Sought among 10 crystals that contain aluminium: an effective electron mass of 0.25 mₑ, within 0.01 mₑ. Candidates are calculated one at a time with LDA in GPAW. Prior structure relaxation: r2SCAN.

The minimum direct gap of the candidates, from earlier calculations:

```
candidate          minimum direct gap (eV)
YAl2GaO6 (R3)                        4.139
AlBN2 (P-4m2)                        3.039
MgAlInTe2S2 (C2)                     1.327
HfTiAl4O10 (Amm2)                    3.279
AlGa5N6 (R3)                         2.411
AlAg2BS4 (I-4)                       2.019
LuAl3O6 (R3)                         5.089
YAlN2 (P3m1)                         2.426
AlGa3O6 (R3)                         3.542
Al4CO4 (Cmc2_1)                      3.988
```

For crystals that contain aluminium, earlier results link a larger minimum direct gap mostly to a larger effective electron mass. The choice of candidates follows this.

Starting with AlGa3O6: effective electron mass 0.28 mₑ.

The value is above the target, so the next candidate has a smaller minimum direct gap. This is HfTiAl4O10 (3.279 eV), which gives 3.84 mₑ.

Contrary to the rule of thumb, HfTiAl4O10 moved the result away from the target. Something besides minimum direct gap matters here. The search goes on. Since the value is too high, we move to a smaller minimum direct gap. The candidate is MgAlInTe2S2 (1.327 eV), which gives 0.22 mₑ.

Since the result falls short, the next pick has a larger minimum direct gap: AlAg2BS4 at 2.019 eV, yielding 0.22 mₑ.

Below the target, so a larger minimum direct gap is tried next. YAlN2, at 2.426 eV, gives 0.25 mₑ.

This crystal is the one looked for, and the search ends here.